**Which of the crystals that contain indium has the band gap we want**

Here is how I searched the 11 crystals that contain indium for one with a band gap of 0.7 eV, to within 0.1 eV. Each band gap was calculated separately with HSEsol in the unnamed code. For the structures, I took the ones previously relaxed with r2SCAN.

For every candidate the mean atomic mass was already available, as the table below shows.

```
candidate,mean atomic mass (u)
Al2In4PN5 (P3m1),51.2
Y7ScIn4N12 (I4/mmm),53.9
AlGaIn4As6 (Cm),83.8
In3Bi2P (P3m1),132.2
In5Bi2AsP2 (Cm),112.9
Al2In2As3P (Pmm2),67.4
Sc3In2N5 (Immm),43.5
GaIn5N6 (P31m),60.7
InSnBi (I4mm),147.5
AlInCu2O4 (P-3m1),41.6
AlIn3Au2Sb6 (C222),124.7
```

For crystals that contain indium, earlier results show the mean atomic mass and band gap mostly move in opposite directions: where the mean atomic mass is higher, the band gap is mostly smaller. That guided the choice.

My first choice was Al2In2As3P, and its band gap turned out to be 1.6 eV. To bring the value down, the next candidate needed a higher mean atomic mass, so I took In5Bi2AsP2 (112.9 u), which gave 0.0 eV. On a straight line through the previous two points the target falls at a mean atomic mass of about 93.0 u. Taking the nearest candidate left, AlGaIn4As6 (83.8 u), gave 0.7 eV. This is therefore the crystal the search was meant to find, reached after three runs.